The goal here is to find the biaxial strain in the (001) plane at which TeO2 (P4_12_12) has a median optical transition energy of 8.058 eV, within 0.005 eV. We answer this with r2SCAN (shifted to the DD-RSH-CAM gap), using VASP. You may choose only among 0, +1, +2 and +3 %, since no other settings can be run.

The search begins with a run at 0 %, which gives 8.149 eV.

The first run was made at an extreme setting, and the result was above the target. This leaves settings on one side only. We therefore try +2 % next and obtain 8.083 eV.

A straight line through the last two runs reaches the target at about +2.8 %. The nearest available setting is +3 %, which gives 8.058 eV.

That is close enough to 8.058 eV, and no further runs are needed.